### Screening crystals that contain indium for a target band gap

This memo tracks a search over 13 crystals that contain indium. Target band gap: 3.7 eV, within 0.2 eV. Runs use r2SCAN+SOC in the unnamed code, one crystal at a time. Structures were not relaxed in these runs. They had been relaxed earlier with PBEsol.

The mean atomic mass of each candidate is already known:

| candidate | mean atomic mass (u) |
|---|---|
| Ga3In2N5 (R3m) | 50.9 |
| InCuO2 (P3m1) | 52.6 |
| La2ScInO6 (P2_1/c) | 53.4 |
| YSc2InN4 (I-4m2) | 43.7 |
| AlGa2InBi3As (Cm) | 122.9 |
| AlGa2InP4 (P-4m2) | 50.6 |
| AlGaInP3 (C222_1) | 50.7 |
| GaInTe2 (R-3m) | 109.9 |
| InBiSbAs (R3m) | 130.1 |
| AlGaInP3 (Imm2) | 50.7 |
| Al3InN4 (C2/m) | 31.5 |
| AlGaInP3 (C222) | 50.7 |
| Lu3InN4 (C2/m) | 87.0 |

Earlier results on crystals that contain indium are used here. In that group, the band gap is mostly smaller where the mean atomic mass is higher. The first run is on InCuO2. It gives 0.0 eV. Too low. We choose Al3InN4, with a lower mean atomic mass of 31.5 u. It gives 3.8 eV. This crystal fits the target 3.7 eV. The search ends here, after two runs.